Locating a chosen volume per atom among crystals of three elements

The search concerns 8 crystals of three elements, and the goal is a volume per atom of 21.202 Å³, within 0.300 Å³. With AM05 in SIESTA, the candidates are calculated one at a time. Each candidate's mean atomic mass is known beforehand and appears in the table below.

| candidate | structure | mean atomic mass (u) |
|---|---|---|
| Ga2CdO4 | I-4 | 45 |
| Zn2SeS | Ima2 | 60 |
| LiZnP | half-Heusler | 34 |
| MgIn2O4 | spinel | 45 |
| CaAl2Si2 | P-3m1 | 30 |
| Pb2TeS | P4/mmm | 144 |
| LiZnAs | half-Heusler | 49 |
| LiZnSb | half-Heusler | 65 |

Among crystals of three elements, a higher mean atomic mass has mostly gone together with a larger volume per atom in earlier results, and the search makes use of this.

1. A first calculation, for MgIn2O4, yields a volume per atom of 13.171 Å³.
2. The result lies below the target. The next candidate therefore has a higher mean atomic mass, namely LiZnSb at 65 u, and gives 21.329 Å³.

This crystal is the one sought, and the search ends after two runs.